We want to find the pressure at which PbTe (rock salt) attains a band gap of 0.86 eV, to within 0.01 eV. This is done with a series of calculations using G0W0@PBE in ABINIT. Before these calculations, the crystal structures had been relaxed with a different method, namely PBEsol. For this question we are restricted to runs at 0, 0.5, 1, 1.5 and 2 GPa.

At 0 GPa, the initial run gives a value of 0.95 eV.
An extreme setting was used for the first run, and the value it produced is too high. This leaves settings on one side only, and the natural next step is 1 GPa. That run gives 0.89 eV.
The linear estimate based on the two most recent runs is about 1.50 GPa. Since 1.5 GPa is the nearest setting available, we calculate there and find 0.86 eV.
The result is close enough to the target value of 0.86 eV to fall within the tolerance, and the search is complete after three runs.